## Finding the biaxial strain in the (001) plane that gives Ti3WSi4 (Pmm2) the wanted strain normal to the plane

The goal is to find the biaxial strain in the (001) plane at which the strain normal to the plane for Ti3WSi4 (Pmm2) comes to -0.720 %, within 0.100 %. I ran PET-MAD-S 1.6 calculations in UPET at several settings. We can only run at -1, -0.5, +0.5 and +1 %, which means the closest match among those is the best we can report.

Starting at -0.5 %, the result is 0.704 %. The current value is too high, and a crystal that is stretched in a plane usually gets thinner across it. That makes +1 % the sensible next step. It gave -1.469 %.

Drawing a straight line through the last two results puts the target at roughly +0.48 %. The closest available setting, +0.5 %, gives -0.788 %. That sits within the tolerance of the target, so no further runs are needed. Total: three runs.

Below is the full list of runs, in the same order as they were carried out.

```
strain (%)	normal strain (%)
-0.5	0.704
1	-1.469
0.5	-0.788
```